Search over share of Ga replaced by Al for GaN (wurtzite), target volume per atom 11.4 Å³ within 0.1 Å³, using PBEsol in the unnamed code. Only 0, 33.3, 66.7, 83.3 and 100 % are available as settings.

Start at 33.3 %, giving 11.1 Å³. Too low, and the direction is not yet known, so a second run at 0 %: 11.4 Å³. This is within tolerance, and the search ends after two runs.